Finding the pressure that gives NbRu (P4/mmm) a chosen lattice parameter a

The aim is to find the pressure at which NbRu (P4/mmm) has a lattice parameter a of 3.0629 Å, within 0.0020 Å. The runs were made with PBE in VASP 6.6.1. Runs are possible at 0, 3, 6 and 12 GPa, and not at any setting in between.

A first run is made at 12 GPa. It gives 3.0174 Å. Here the value is too low, and pressure usually shortens the lattice parameters. This points to 6 GPa as the next setting, which yields 3.0389 Å.

Following a straight line through the last two runs, the target lies near -0.7 GPa. The next run uses 0 GPa, the nearest setting, and gives 3.0627 Å. This meets the target of 3.0629 Å within the tolerance, and no further runs are needed.